**Rh (fcc): the pressure that gives a chosen density**

Goal: the pressure at which the density of Rh (fcc) reaches 13.13 g/cm³, within 0.02 g/cm³. Calculations use PBEsol in VASP. The available settings are 0, 3, 6 and 12 GPa. No others can be run.

Starting point: 3 GPa. Result: 12.79 g/cm³. The value so far is too low. It is known that pressure raises the density. So the next setting is 6 GPa. It gives 12.91 g/cm³.

The last two points on a straight line give about 11.5 GPa for the target. The run goes to 12 GPa, the nearest option, and gives 13.14 g/cm³. This is close enough. The search is complete after three runs.